We look for the strain along [010] under uniaxial stress at which the density of FeCoNiPd (Pmmm) equals 9.529 g/cm³, allowing a tolerance of 0.009 g/cm³. The answer comes from calculations with SevenNet-l3i5 in SevenNet. The runs were limited to -3, -1.5, 0, +1.5 and +3 %, and any answer has to be chosen from among these settings.

The search starts at 0 %, and the value there is 9.456 g/cm³. Because stretching a crystal usually lowers its density, a result that is too low tells us which side to search on. The next run uses -3 % and gives 9.534 g/cm³. This is close enough to 9.529 g/cm³ to stop, after two runs in total.